Calculations with PET-OMat-S in UPET are made for one candidate at a time to find which of 11 crystals of space group P3m1 has an elastic constant C33 of 130.14 GPa to within 10.00 GPa. Earlier calculations give the following values of mean nearest-neighbour distance for the candidates.

| candidate | mean nearest-neighbour distance (Å) |
|---|---|
| ZnCd2CuO4 | 2.0651 |
| Zr4Ta2CN5 | 2.2824 |
| Al4In2As3P3 | 2.4703 |
| Si5Ge2SnC4 | 1.9912 |
| In3CoCu | 2.6497 |
| AlBAs2 | 2.2061 |
| Ge11Pb5 | 2.6300 |
| In3Sb2P | 2.7254 |
| Ta3VN2 | 2.1332 |
| CaZn3Cd2O6 | 2.0529 |
| MnCrBiP | 2.4983 |

For crystals of space group P3m1, earlier results link a larger mean nearest-neighbour distance to a mostly lower elastic constant C33. The next candidate is chosen on that basis. AlBAs2 is calculated first and gives 238.44 GPa. This is too high, so a crystal with a larger mean nearest-neighbour distance is next: Al4In2As3P3, with 2.4703 Å. It gives 133.26 GPa. This crystal meets the target, and no further candidates need to be checked.